This record follows a search through 11 crystals that contain copper for a maximum zone-centre phonon frequency without LO shift of 246.69 cm⁻¹, within 9.00 cm⁻¹. Each candidate is calculated in turn with PBEsol, using VASP 6.6.1.

Earlier calculations provide the mean nearest-neighbour distance for all candidates. They are collected here.

```
candidate,structure,mean nearest-neighbour distance (Å)
SrCuN,P6_3/mmc,2.3539
Cu3Bi2,P-3m1,2.6387
SrZnCuGe2,I-4m2,2.6573
NbCu,CsCl type,2.6744
Al2Cu,I4/mcm,2.5076
CuAuBiSb,P3m1,2.6934
KCuS2,Cmcm,2.4410
CdCu2SnO4,C2/m,1.9118
Cu3Ir,Pmm2,2.5478
CuPt,R-3m,2.6363
AlNiCuIr,Pmmm,2.5086
```

Earlier results for crystals that contain copper show that those with a larger mean nearest-neighbour distance mostly have a lower maximum zone-centre phonon frequency without LO shift. This guides the choice of the next candidate.

1. For the first candidate, SrZnCuGe2, the maximum zone-centre phonon frequency without LO shift comes out as 224.82 cm⁻¹.
2. Too low. Moving to a smaller mean nearest-neighbour distance, the search takes CuPt, at 2.6363 Å, which returns 244.08 cm⁻¹.

The search therefore ends with this crystal.